A wanted ionisation energy among films with (11-20) faces: work so far

Among 12 films with (11-20) faces, I am looking for one with an ionisation energy of 5.34 eV, within 0.10 eV. I calculate the ionisation energy one candidate at a time with PBE in Quantum ESPRESSO.

Here are the known values of the band gap for the candidates, taken from earlier calculations.

| candidate | crystal structure | film | band gap (eV) |
|---|---|---|---|
| Cs6IClO2(11-20) | P-6m2 | 16.2 Å | 1.24 |
| Mg2ZnCdO4(11-20) | P3m1 | 5.1 Å | 1.63 |
| Al3GaPN3(11-20) | P3m1 | 6.6 Å | 1.49 |
| Ga5As4P(11-20) | R3m | 4.0 Å | 1.59 |
| Ca2NF(11-20) | R-3m | 3.5 Å | 0.73 |
| Al2In3As4P(11-20) | R3m | 8.4 Å | 1.17 |
| Si3Sn(11-20) | R3m | 6.1 Å, H-capped | 1.46 |
| BeTe(11-20) | wurtzite | 8.0 Å | 2.43 |
| SrAuBi(11-20) | P6_3/mmc | 4.9 Å | 0.73 |
| K3BrCl2(11-20) | P-6m2 | 6.7 Å | 3.94 |
| SrSb2O6(11-20) | P-31m | 5.4 Å | 2.28 |
| SiGe(11-20) | wurtzite | 11.9 Å, H-capped | 1.16 |

Among films with (11-20) faces, earlier results show that a larger band gap mostly goes with a higher ionisation energy. I let this guide which candidate to try.

First I calculated K3BrCl2(11-20), and the ionisation energy is 5.63 eV. Since the result is too high, I moved to SrSb2O6(11-20), whose band gap is smaller at 2.28 eV. The result is 6.58 eV. The result for SrSb2O6(11-20) moved away from the target, against the rule of thumb, so the band gap is not all that counts. I continue the search. Since the result is too high, I moved to Si3Sn(11-20), whose band gap is smaller at 1.46 eV. The result is 4.85 eV. A straight line through the last two results puts the target at a band gap of about 1.69 eV. Of the remaining candidates, Mg2ZnCdO4(11-20) comes nearest (1.63 eV), and it gives 5.55 eV. The value is above the target. I therefore chose Al3GaPN3(11-20), with its smaller band gap of 1.49 eV, and got 4.96 eV. The value is below the target. I therefore chose Ga5As4P(11-20), with its larger band gap of 1.59 eV, and got 5.29 eV. This crystal is the one that matches the target of 5.34 eV, so the search is complete.